### A prescribed volume per atom for Zr3HfO8 (P-4m2) and the strain along [001] under uniaxial stress required to reach it

It is asked at which strain along [001] under uniaxial stress the volume per atom of Zr3HfO8 (P-4m2) reaches 10.96 Å³, within 0.01 Å³. The question is answered by calculations with PBEsol in VASP. The settings open to calculation are restricted to -2.4, -1.6, -0.8 and 0 %.

The starting point is 0 %, for which 11.02 Å³ is found. The value obtained so far is too high. Since stretching a crystal usually gives it more volume, the next run is made at -0.8 %, which gives 10.95 Å³. The deviation from the target of 10.96 Å³ is within the tolerance, so the search stops here, after two runs in all.